A screen of point defects in crystals that contain gallium for a target substitution energy

The target is a substitution energy of 2.678 eV, within 0.200 eV. The candidates are 14 point defects in crystals that contain gallium. One candidate at a time is calculated with MACE-MPA-0 in MACE. Each candidate has a change in volume per atom from earlier calculations. These values are collected in the table.

| candidate | crystal structure | defect | change in volume (%) |
|---|---|---|---|
| Ga2AgAsSe2 | I-4m2 | Zn-doped, cell of 30 atoms | −0.111 |
| LiGaS2 | I-42d | Cl-doped, cell of 32 atoms | −0.156 |
| Sc4GaN5 | R-3m | Al-doped, cell of 40 atoms | −0.436 |
| GaAl3As4 | Cm | Mg-doped, cell of 32 atoms | 1.753 |
| ScGaCu2O4 | P-3m1 | Hg-doped, cell of 32 atoms | 4.616 |
| Ga2InAsP2 | Imm2 | Sn-doped, cell of 30 atoms | 1.467 |
| Al2Ga2SbAs3 | Amm2 | Cd-doped, cell of 48 atoms | 1.126 |
| GaFeCo2 | Heusler | Ge-doped, cell of 32 atoms | −0.029 |
| Al3Ga4As7 | R3m | Sn-doped, cell of 42 atoms | 0.721 |
| GaAlN2 | P3m1 | In-doped, cell of 32 atoms | 2.133 |
| Sc3Ga2InN6 | P3m1 | O-doped, cell of 48 atoms | 0.268 |
| Ga3AlAs4 | P3m1 | Si-doped, cell of 32 atoms | −1.085 |
| GaIn2Sb2As | P3m1 | Sn-doped, cell of 24 atoms | −0.032 |
| GaInP2 | P-4m2 | Mg-doped, cell of 32 atoms | −0.707 |

Earlier results for point defects in crystals that contain gallium show a trend. Those with a larger change in volume per atom mostly have a higher substitution energy. This guides the choice of candidate.

The first candidate is Cl-doped LiGaS2. Its substitution energy comes out as −0.217 eV. A result that is too low calls for a larger change in volume per atom. The candidate Mg-doped GaAl3As4 has 1.753 %. It yields 0.148 eV. The value is too low. The search moves to a larger change in volume per atom. For Hg-doped ScGaCu2O4, with 4.616 %, the result is 4.328 eV. This is above the target. The next candidate should have a smaller change in volume per atom. The choice is In-doped GaAlN2 (2.133 %), which gives 1.669 eV. No match was found. For the wanted crystal, the change in volume per atom should lie between 2.133 % and 4.616 %. This follows from the results so far and from the rule that guided the search. No candidate left untried falls between these values. The result nearest to this range was that of In-doped GaAlN2, at 1.669 eV.